We look for the share of Al replaced by Zn that brings the lattice parameter a of Al2CuIr (P4/mmm) to 2.9670 Å, allowing a tolerance of 0.0005 Å. The calculations use PBEsol in VASP 6.6.1. Calculations are available only at 0, 6.25, 12.5 and 25 %, so the answer has to be one of these settings.

Starting at 25 %, we find 2.9760 Å. Too high at the outermost setting: the remaining candidates all lie on one side. Moving to 6.25 %, we obtain 2.9669 Å.

The result is therefore acceptable and no further runs are needed. For the record, interpolating between the runs gives about 6.46 % as the setting for exactly 2.9670 Å.